**Search among crystals that contain magnesium for a target band gap**

Objective: a band gap of 4.1 eV ± 0.2 eV among 11 crystals that contain magnesium. Method: PBE+D3(BJ) in CP2K, one candidate per run. The crystal structures were relaxed with PBE beforehand. The known mean atomic mass of each candidate is listed below.

```
candidate	mean atomic mass (u)
MgCd2HgTe4 (Amm2)	120.0
CaMg2 (P6_3/mmc)	29.6
Mg6SeS5 (P3m1)	32.1
Mg6ZnO7 (R-3m)	23.1
Ba2MgB6O12 (R-3)	26.5
MgCu6O4 (P6_3mc)	42.7
Li6MgO4 (P6_3mc)	11.8
MgZn2CdTe4 (Cm)	97.2
MgAg3 (Cu3Au type)	87.0
Mg4CdSe5 (I-4m2)	60.4
MgZn4S5 (R3m)	44.6
```

The choice of candidates follows a trend seen earlier for crystals that contain magnesium. Where the mean atomic mass is higher, the band gap is mostly smaller.

The search begins with MgCd2HgTe4, for which the result is 0.3 eV.

Since the result is below target, MgZn4S5 is chosen for its lower mean atomic mass of 44.6 u. It gives 2.1 eV.

This is too low, so a crystal with a lower mean atomic mass is next: Li6MgO4, with 11.8 u. It gives 4.2 eV.

The search ends here with this crystal. Total: three runs.